At what biaxial strain in its plane does RhO2 (single layer) reach a minimum optical phonon frequency of 450.0 cm⁻¹, within 2.0 cm⁻¹? To find out, I run calculations with PBEsol in Quantum ESPRESSO 7.5. Runs are possible only at the following settings: -2, -1, 0, +1 and +2 %.

Starting at 0 %, the calculation gives 461.1 cm⁻¹. Too high so far. Since a single run gives no direction, a second one follows at +1 %, with 451.3 cm⁻¹. With this result inside the tolerance, the search is complete after two runs.